To find a Debye temperature of 743.3 K within 20.0 K among 10 crystals of space group R3m, we calculated the candidates one at a time with PET-OMat-S in UPET.

We already have the mean atomic mass for all candidates, as shown here:

```
candidate,mean atomic mass (u)
GaB3SbAs3,56.08
ScAlGa2N4,33.43
CoNi2Pt,92.85
ZnPtP2,80.60
Cd5Te2S3,91.34
Al3Ga4Sb7,86.58
Mg5Hg3Se4S4,72.96
Al5NiCu,36.74
Y3Sc2Al2N7,36.33
ZrHf3CN3,85.09
```

Since earlier results for crystals of space group R3m show a higher mean atomic mass mostly going with a lower Debye temperature, the search follows that pattern when choosing candidates.

The first candidate is ZrHf3CN3, with a Debye temperature of 509.5 K.

Too low. We move to a lower mean atomic mass and try GaB3SbAs3 (56.08 u), which gives 452.3 K.

The rule of thumb fails for GaB3SbAs3, whose result is further from the target. So the mean atomic mass alone isn't enough, and the search continues. Since that is too low, we pick ScAlGa2N4, whose mean atomic mass is lower at 33.43 u. Its result is 737.5 K.

That fits, so the search stops with this crystal.